### Locating a crystal with a chosen substitution energy among silicon-doped crystals

We look for a crystal among 14 silicon-doped crystals whose substitution energy is 4.32 eV, to within 0.10 eV. Each candidate is calculated separately with r2SCAN, using the unnamed plane-wave code.

For each candidate, the change in volume per atom is known from previous calculations, as listed here.

| candidate | crystal structure | defect | change in volume (%) |
|---|---|---|---|
| Ga4In3As2P5 | Cm | Si-doped, cell of 28 atoms | -0.27 |
| MgScGaSnN4 | Pm | Si-doped, cell of 32 atoms | 4.47 |
| In6SbAs5 | Pm | Si-doped, cell of 24 atoms | -0.51 |
| AlIn2As3 | P3m1 | Si-doped, cell of 48 atoms | -0.20 |
| Ca2NCl | R-3m | Si-doped, cell of 28 atoms | 6.34 |
| AlIn5As6 | Cm | Si-doped, cell of 24 atoms | -0.14 |
| AlIn3P4 | P-43m | Si-doped, cell of 32 atoms | -0.08 |
| GaInSe3 | R32 | Si-doped, cell of 30 atoms | 0.10 |
| Zn3Al2SnO8 | Cm | Si-doped, cell of 28 atoms | 0.50 |
| La5Pb3Cl | P6_3/mcm | Si-doped, cell of 36 atoms | -1.22 |
| La4BiSb | I4mm | Si-doped, cell of 30 atoms | -0.83 |
| Cr23C6 | Fm-3m | Si-doped, cell of 29 atoms | 3.77 |
| Al2Ga4P5N | C2 | Si-doped, cell of 36 atoms | -0.21 |
| In4PN3 | P-43m | Si-doped, cell of 32 atoms | 0.70 |

To guide the choice, we rely on a trend seen in earlier results for silicon-doped crystals: where the change in volume per atom is larger, the substitution energy is mostly higher as well. The first calculation, for Si-doped AlIn3P4, gives 2.37 eV. Too low. The next candidate should have a larger change in volume per atom, so we take Si-doped Cr23C6, whose change in volume per atom is 3.77 %. Result: 1.85 eV. The result for Si-doped Cr23C6 moved away from the target, against the rule of thumb. So the change in volume per atom is not all that counts. We continue the search. Since we are below the target, we move to a larger change in volume per atom. Si-doped Ca2NCl, at 6.34 %, gives 4.29 eV. That meets the target of 4.32 eV, so the search stops with this crystal.